The task is to find, among 14 films with (11-20) faces that contain selenium, one whose ionisation energy equals 5.55 eV to within 0.08 eV. Candidates are calculated one after another with HSE06@PBE, using GPAW 26.7.0. The crystal structures used here had previously been relaxed with PBE. The following table gives the band gap for every candidate, taken from earlier calculations.

```json
[
  {"candidate": "Ca2Zn2SeS3(11-20)", "crystal structure": "P3m1", "film": "4.2 Å", "band gap (eV)": 3.737},
  {"candidate": "ZnBeSe2(11-20)", "crystal structure": "P3m1", "film": "5.8 Å", "band gap (eV)": 3.399},
  {"candidate": "MgZnSeS(11-20)", "crystal structure": "P3m1", "film": "4.1 Å", "band gap (eV)": 4.044},
  {"candidate": "Pb2TeSe(11-20)", "crystal structure": "R-3m", "film": "9.0 Å", "band gap (eV)": 1.495},
  {"candidate": "CdPbSeS(11-20)", "crystal structure": "R3m", "film": "8.3 Å", "band gap (eV)": 2.104},
  {"candidate": "Cd2SeS(11-20)", "crystal structure": "R3m", "film": "4.3 Å", "band gap (eV)": 2.806},
  {"candidate": "MgPbSeS(11-20)", "crystal structure": "R3m", "film": "8.1 Å", "band gap (eV)": 2.610},
  {"candidate": "Pb3TeSeS(11-20)", "crystal structure": "P3m1", "film": "8.9 Å", "band gap (eV)": 1.726},
  {"candidate": "MgCd2SeS2(11-20)", "crystal structure": "P3m1", "film": "4.2 Å", "band gap (eV)": 3.302},
  {"candidate": "MgZnSe2(11-20)", "crystal structure": "R3m", "film": "12.4 Å", "band gap (eV)": 2.943},
  {"candidate": "ZnSe(11-20)", "crystal structure": "wurtzite", "film": "4.0 Å", "band gap (eV)": 3.654},
  {"candidate": "Mg2SeS(11-20)", "crystal structure": "P3m1", "film": "4.1 Å", "band gap (eV)": 4.192},
  {"candidate": "SnPbSeS(11-20)", "crystal structure": "R3m", "film": "12.8 Å", "band gap (eV)": 1.336},
  {"candidate": "Pb3Te2Se(11-20)", "crystal structure": "P-3m1", "film": "9.1 Å", "band gap (eV)": 1.429}
]
```

For films with (11-20) faces that contain selenium, earlier work suggests a general tendency: where the band gap is larger, the ionisation energy is mostly higher as well. The search makes use of this. The search starts with Mg2SeS(11-20), which gives 7.15 eV. The last result lies above the target, which points to a crystal with a smaller band gap. CdPbSeS(11-20), at 2.104 eV, produces 5.45 eV. The result falls short of the target, and the search turns to a larger band gap. The choice is Cd2SeS(11-20), at 2.806 eV, which yields 6.50 eV. With the value above the target, MgPbSeS(11-20) is chosen for its smaller band gap of 2.610 eV. Its result is 5.70 eV. No crystal emerged from this search. According to the results and the rule that steered it, the crystal in question ought to have a band gap of between 2.104 eV and 2.610 eV, but none of the candidates still untried lies there. The nearest value, 5.45 eV, belonged to CdPbSeS(11-20).